At which thickness of a film with (001) faces does the mean nearest-neighbour distance of LiAlO2 (P4_12_12) reach 1.7702 Å, give or take 0.0020 Å? Calculations with PBEsol in VASP can answer that. The choice is limited to the settings that can actually be calculated, namely 4.7, 7.8, 11 and 14.1 Å.

At 7.8 Å, the first calculation comes out at 1.7593 Å.

Since the result falls short and one run says nothing about the direction, we try 11 Å, which gives 1.7716 Å.

With this result inside the tolerance, the search is complete after two runs.